# Tuning the minimum direct gap of AlGa2InO6 (Cm) by biaxial strain in the (010) plane

At what biaxial strain in the (010) plane does AlGa2InO6 (Cm) have a minimum direct gap of 1.97 eV, to within 0.01 eV? I find out with calculations in VASP, using PBE. The available settings are limited to -1, 0, +1 and +2 %. No other settings can be run.

Beginning with 0 %, I get 2.17 eV.

That is too high, and one run does not show which way to go, so I make a second run at -1 %. It gives 2.24 eV.

On a straight line through the last two runs the target lies at about +2.9 %, so I go to +2 %, the nearest setting on offer. It gives 1.97 eV.

This result lies close enough to 1.97 eV, and the search ends after three runs.